The question here is what pressure brings the density of Mg5ZnO6 (Cmmm) to 4.335 g/cm³, to within 0.009 g/cm³. Calculations with PBEsol in VASP answer it. The runs are limited to the following settings: 0, 2.5, 5 and 7.5 GPa.

First run at 0 GPa: 4.163 g/cm³.

Pressure raises the density. Given that the value is too low, 5 GPa is the sensible next setting, and it gives 4.283 g/cm³.

Drawing a straight line through the last two results puts the target near 7.2 GPa. I ran the nearest setting, 7.5 GPa, and got 4.340 g/cm³.

That is within the tolerance, so the search stops here.

The table below lists every run so far, oldest first.

```
pressure (GPa),density (g/cm³)
0,4.163
5,4.283
7.5,4.340
```